# Locating the pressure at which Y2GaInS6 (P-6m2) reached the desired lattice parameter c

The search concerned Y2GaInS6 (P-6m2): at which pressure would its lattice parameter c be 14.8469 Å, within 0.0200 Å? It was carried out with PBEsol in GPAW 26.7.0. Only the settings 0, 1.5, 3, 4.5 and 6 GPa were open to calculation.

The search began at 0 GPa, where the value came out at 15.0789 Å. So far the result had been too high. It is known that pressure usually shortens the lattice parameters. The search therefore moved to 1.5 GPa, and this gave 14.9792 Å. A straight line through the last two runs reached the target at about 3.5 GPa. The nearest available setting was 3 GPa, which gave 14.8832 Å. Moving further in the same direction, to 6 GPa, gave 14.7124 Å, since the last step had not gone far enough. With the target between the values at 3 GPa and 6 GPa, the search continued at 4.5 GPa, in between, where it gave 14.7956 Å. No setting met the tolerance. The target of 14.8469 Å fell between the results for the adjacent settings 3 GPa and 4.5 GPa, of which 3 GPa came closer with 14.8832 Å. Linear interpolation placed the target at about 3.6 GPa.